**The net spin moment per atom of films with (100) faces that contain palladium: a search for a target value**

We seek, among 15 films with (100) faces that contain palladium, a crystal with a net spin moment per atom of 1.345 μB. A deviation of 0.040 μB is accepted. Each candidate is calculated separately with PBEsol, using VASP.

The table below gives the mean nearest-neighbour distance of each candidate, taken from earlier calculations.

| candidate | crystal structure | film | mean nearest-neighbour distance (Å) |
|---|---|---|---|
| VPd3(100) | I4/mmm | 7.6 Å | 2.576 |
| Ni3CuPd2(100) | – | 13 Å, Cu at the surface | 2.483 |
| Co2Pd(100) | Immm | 5.2 Å | 2.382 |
| Ni3Pd(100) | Pmmn | 6.2 Å | 2.482 |
| Ni3Pd2Pt(100) | – | 13 Å, Pt at the surface | 2.516 |
| NiPdPt3(100) | – | 8 Å, Ni at the surface | 2.575 |
| Ni5Pd2(100) | C2/m | 8.0 Å | 2.448 |
| Co6Pd(100) | C2/m | 11.7 Å | 2.375 |
| Co3Pd2Ir(100) | – | 8 Å, Ir at the surface | 2.429 |
| Ni3Pd2(100) | C2/m | 3.7 Å | 2.465 |
| CoPd(100) | – | 8 Å, Pd at the surface | 2.429 |
| FeNi3Pd(100) | – | 7 Å, Pd at the surface | 2.424 |
| FeNi2Pd(100) | I4/mmm | 5.4 Å | 2.495 |
| Ni4Pd(100) | C2/m | 7.2 Å | 2.398 |
| NiPd(100) | C2/m | 17.1 Å | 2.505 |

The choice is guided by a trend. For films with (100) faces that contain palladium, those with a larger mean nearest-neighbour distance mostly show a smaller net spin moment per atom.

1. The search starts with NiPd(100), which gives 0.542 μB.
2. Too low. We move to a smaller mean nearest-neighbour distance and select Co6Pd(100), with 2.375 Å. There the value is 1.507 μB.
3. The last two results define a straight line. It reaches the target at a mean nearest-neighbour distance of about 2.397 Å. Among those left, Ni4Pd(100) is closest, at 2.398 Å, and gives 0.630 μB.
4. A straight line through the last two results puts the target at a mean nearest-neighbour distance of about 2.379 Å. Of the remaining candidates, Co2Pd(100) comes nearest, at 2.382 Å. It gives 1.368 μB.

This is the crystal we were looking for.